## Search over biaxial strain in the (001) plane for a chosen volume per atom of TiWO5 (Pmn2_1)

For TiWO5 (Pmn2_1), the biaxial strain in the (001) plane is varied until the volume per atom reaches 13.793 Å³ within 0.030 Å³. Each run is a PBE calculation in the unnamed code. Results are available for -1.6, -0.8, 0, +0.8 and +1.6 %, and nowhere in between.

Starting at 0 % gives a value of 13.538 Å³.

The value so far is too low. Since stretching a crystal usually gives it more volume, the next run uses +1.6 %, which gives 13.800 Å³. With the target of 13.793 Å³ met within the tolerance, the search ends.